**Finding a suitable ionisation energy among films that contain oxygen**

This example shows how to search 12 films that contain oxygen for an ionisation energy of 7.525 eV, to within 0.200 eV, by calculating the ionisation energy of one candidate at a time with r2SCAN+D3(BJ)-ATM in the unnamed code. From earlier calculations we already know the mean nearest-neighbour distance of each candidate:

| candidate | crystal structure | film | mean nearest-neighbour distance (Å) |
|---|---|---|---|
| SrHfO3(100) | Pnma | 11.6 Å | 2.11 |
| Al2O3(100) | C2/m | 11.6 Å | 1.78 |
| NaNbO3(10-11) | – | 9 Å, O at the surface | 1.95 |
| Mg4VO5(001) | I4/m | 8.5 Å | 2.08 |
| Ba2ZrO4(100) | I4/mmm | 10.4 Å | 2.23 |
| BSbO4(110) | I4_1/amd | 8.9 Å | 1.58 |
| Li2MgZrO4(100) | I-4m2 | 8.4 Å | 2.04 |
| GeO2(110) | rutile | 15.7 Å | 1.85 |
| SnO2(110) | Pbcn | 11.0 Å | 2.01 |
| LaScO3(001) | Pnma | 8.5 Å | 2.12 |
| ThSiO4(110) | I4_1/amd | 5.0 Å | 1.75 |
| KSrCO3F(11-20) | P-6m2 | 13.1 Å | 1.82 |

Among films that contain oxygen, a larger mean nearest-neighbour distance has mostly gone with a lower ionisation energy in earlier results, and this helps us decide what to try next.

Our first calculation is for GeO2(110), and it gives 8.148 eV.

That is too high, so we pick a crystal with a larger mean nearest-neighbour distance: SnO2(110), whose mean nearest-neighbour distance is 2.01 Å. It gives 7.464 eV.

This is within the tolerance, so this crystal is the one we were looking for.